## Search over share of Y replaced by Lu for a wanted mean nearest-neighbour distance in Y3AlN (Pm-3m)

Search over share of Y replaced by Lu for Y3AlN (Pm-3m), target mean nearest-neighbour distance 2.5291 Å within 0.0040 Å, using MACE-MPA-0 in MACE. The settings are limited to 0, 33.3, 66.7, 83.3 and 100 %.

Start at 33.3 %, giving 2.5529 Å.

Too high, and the direction is not yet known, so a second run at 83.3 %: 2.5170 Å.

By a linear estimate the target lies at about 66 %. Next run at 66.7 %, the nearest setting: 2.5288 Å.

This is within tolerance, and the search ends after three runs.